Which of these 11 germanium-doped crystals that contain nitrogen has a substitution energy of 1.7 eV, within 0.1 eV? The substitution energy is calculated with PBEsol in VASP, one candidate at a time. The table below lists the change in volume per atom of each candidate, taken from earlier calculations.

<table>
<tr><th>candidate</th><th>crystal structure</th><th>defect</th><th>change in volume (%)</th></tr>
<tr><td>YScAl4N6</td><td>Cm</td><td>Ge-doped, cell of 36 atoms</td><td>4.0</td></tr>
<tr><td>Mg2SiSnN4</td><td>C2</td><td>Ge-doped, cell of 32 atoms</td><td>1.3</td></tr>
<tr><td>Ga2PN</td><td>R3m</td><td>Ge-doped, cell of 28 atoms</td><td>0.6</td></tr>
<tr><td>NaPN2</td><td>I-42d</td><td>Ge-doped, cell of 32 atoms</td><td>3.1</td></tr>
<tr><td>Si2CN4</td><td>Aea2</td><td>Ge-doped, cell of 28 atoms</td><td>-2.4</td></tr>
<tr><td>TiMo3C2N2</td><td>P-3m1</td><td>Ge-doped, cell of 32 atoms</td><td>3.6</td></tr>
<tr><td>Sc3AlN4</td><td>R-3m</td><td>Ge-doped, cell of 32 atoms</td><td>0.1</td></tr>
<tr><td>Al4GaN5</td><td>R3m</td><td>Ge-doped, cell of 40 atoms</td><td>-0.1</td></tr>
<tr><td>Ga4As3N</td><td>P-43m</td><td>Ge-doped, cell of 32 atoms</td><td>0.1</td></tr>
<tr><td>Al4PN3</td><td>P3m1</td><td>Ge-doped, cell of 32 atoms</td><td>-0.1</td></tr>
<tr><td>Al3Ga3In2N8</td><td>Pm</td><td>Ge-doped, cell of 32 atoms</td><td>1.2</td></tr>
</table>

As a guide, earlier results show that germanium-doped crystals that contain nitrogen with a larger change in volume per atom mostly have a higher substitution energy.

1. A first calculation for Ge-doped Mg2SiSnN4 yields a substitution energy of 2.3 eV.
2. Too high. Moving to a smaller change in volume per atom, the next choice is Ge-doped Ga2PN (0.6 %), which yields 1.7 eV.

This crystal is within the tolerance, and the search is complete.